The search covers 13 crystals that contain manganese. Its aim is a density of states near the Fermi level of 0.264 states/eV per atom, within 0.040 states/eV per atom. Each step is one calculation with BLYP in VASP. These calculations start from structures relaxed with PBEsol.

The table gives the known mean atomic mass for every candidate.

\begin{tabular}{lrr}
\hline
candidate & structure & mean atomic mass (u) \\
\hline
CaMnSn & P4/nmm & 71 \\
MnFeCoPt & Pmmm & 91 \\
Mn3Sn & P6\_3/mmc & 71 \\
MnFeNi5Ru & Pmm2 & 63 \\
MnFeF6 & R-3 & 28 \\
MnFeCoNi5 & Pmm2 & 58 \\
Li2MnO2 & Immm & 20 \\
MnFeNi5Pt & Pmm2 & 75 \\
MnFeCo5Pt & Pmmm & 75 \\
MnZn & CsCl type & 60 \\
LaMnSi2 & Cmcm & 63 \\
LaMn2Si2 & I4/mmm & 61 \\
Mn2PdPt & Pmmm & 103 \\
\hline
\end{tabular}

Earlier results for crystals that contain manganese show a trend. Those with a higher mean atomic mass mostly have a higher density of states near the Fermi level. This guides the choice of candidate.

1. The calculation for MnFeNi5Ru comes first. Its density of states near the Fermi level is 1.077 states/eV per atom.
2. This is above the target. The next candidate should have a lower mean atomic mass. The choice is MnFeF6 (28 u), which gives 0.663 states/eV per atom.
3. The value is too high. The search moves to a lower mean atomic mass. For Li2MnO2, with 20 u, the result is 0.248 states/eV per atom.

This result meets the target of 0.264 states/eV per atom. The search ends with this crystal.